Goal: the biaxial strain in the (0001) plane where SiSn (P3m1)'s density comes to 4.382 g/cm³, within 0.010 g/cm³. Calculations are done with PBE in GPAW. Runs are possible only at -1.5, 0, +1.5 and +3 %.

First run: +1.5 %. Result: 4.289 g/cm³. The value so far is too low. We know that stretching a crystal usually lowers its density. So the next setting is -1.5 %. It gives 4.478 g/cm³. From the last two runs, a straight line puts the target at about 0.0 %. The nearest setting is 0 %. There we get 4.380 g/cm³. This meets the target 4.382 g/cm³. No further runs are needed.